The search is among 11 crystals with the cubic perovskite structure. The target is a shear modulus of 111 GPa, within 4 GPa. Calculations are made singly, with PBE in GPAW. The formation energy of each candidate is known from earlier calculations. The values are listed below.

```
candidate	formation energy (eV/atom)
BaIrO3	-1.4571
RbHgBr3	-1.0619
TiGeO3	-1.9618
SrTiO3	-3.1203
SnPbO3	-1.3315
SrHfO3	-3.2905
BaRuO3	-1.7192
PbZrO3	-2.4394
SrSnO3	-2.1670
GeSiO3	-1.6318
CsPbCl3	-1.5678
```

It has been found for crystals with the cubic perovskite structure that, where the formation energy is higher, the shear modulus is mostly lower. This guides the search.

The first choice is SnPbO3, with a result of 81 GPa. This is too low. So a crystal with a lower formation energy is taken next: TiGeO3, with −1.9618 eV/atom. It gives 83 GPa. The result is too low. A lower formation energy is therefore sought. PbZrO3 is chosen (−2.4394 eV/atom), and it gives 79 GPa. For PbZrO3, the value moved the wrong way. The formation energy is therefore not the only factor. The search goes on. Since the result lies below the target, SrTiO3 comes next, with a lower formation energy of −3.1203 eV/atom. Its value is 109 GPa. With this crystal, the search is complete after four runs.